Identifying a crystal with the required formation energy among crystals of space group R3

From a set of 14 crystals of space group R3, a crystal with a formation energy of -0.88 eV/atom is sought, with a tolerance of 0.10 eV/atom. The formation energy is computed for one candidate at a time using PBE in VASP. The following table gives the mean nearest-neighbour distance of each candidate, taken from previous calculations.

| candidate | mean nearest-neighbour distance (Å) |
|---|---|
| Ta3Nb3HgSn | 2.72 |
| Li2BiSbO6 | 2.05 |
| MnCrO3 | 1.95 |
| Ni4PtSi3 | 2.31 |
| Ru4Ge3Sn | 2.52 |
| Pd4Te5S3 | 2.57 |
| AlGaIn2Se6 | 2.58 |
| KLiTaNbO6 | 2.00 |
| NaLiNb2S6 | 2.38 |
| CaSc2ZrO6 | 2.09 |
| Li2TaVO6 | 1.87 |
| BaCo2SbAsO8 | 1.95 |
| V2CdGeO6 | 1.92 |
| AlFe2BiO6 | 1.98 |

In earlier results for crystals of space group R3, those with a larger mean nearest-neighbour distance have mostly shown a higher formation energy. The search makes use of this relation when selecting candidates. The search begins with Pd4Te5S3. Its formation energy is calculated to be -0.22 eV/atom. The target has been exceeded, which calls for a smaller mean nearest-neighbour distance. The next candidate is NaLiNb2S6, with 2.38 Å, and the result is -0.90 eV/atom. This is the crystal that was sought, and the search concludes here.